Which of 10 crystals that contain nickel comes to a formation energy of -0.271 eV/atom, within 0.010 eV/atom, was determined through successive PBEsol calculations in SIESTA, one candidate per run. The following table lists the candidates with their previously known mean atomic masses.

| candidate | structure | mean atomic mass (u) |
|---|---|---|
| Ti2Al9Ni2Cu2 | P3m1 | 38.9 |
| Ni3PtSiGe | P3m1 | 78.6 |
| NiCu4Au3Sn4 | Amm2 | 114.9 |
| CoNiPd2 | Pmm2 | 82.6 |
| Al3Ni2Cu | Pm | 43.6 |
| NiRuMo | C2/m | 85.2 |
| Ni3Pt | Pmmm | 92.8 |
| TiTaAl9Ni | Fmm2 | 44.2 |
| Fe2Co2Ni3Pd | Pmm2 | 64.0 |
| CoNi2W | Pmmm | 90.0 |

In earlier results for crystals that contain nickel, the mean atomic mass and the formation energy mostly rise together, and this relation guided which candidate came next.

1. For Fe2Co2Ni3Pd, the first crystal calculated, the formation energy is -0.035 eV/atom.
2. Since the value exceeds the target, the next candidate is Ti2Al9Ni2Cu2, whose mean atomic mass is lower at 38.9 u. Its result is -0.274 eV/atom.

Its result meets the target of -0.271 eV/atom within the tolerance, which identifies it as the crystal sought.